# Worked example: the biaxial strain in the (0001) plane at which AlInO3 (R3c) reaches a given in-plane stress

At what biaxial strain in the (0001) plane does the in-plane stress of AlInO3 (R3c) reach -7.460 GPa, to within 0.700 GPa? We answer this with calculations using PET-OMAD-S in UPET 0.3.1. The calculations can be carried out only at the following settings: -1.6, -0.8, +0.8 and +1.6 %.

Starting at -0.8 %, the result is -3.589 GPa. As the current value is too high and more stretching needs more tensile stress, the search moves to -1.6 %. This gives -7.398 GPa. This is within the tolerance, so the search stops here.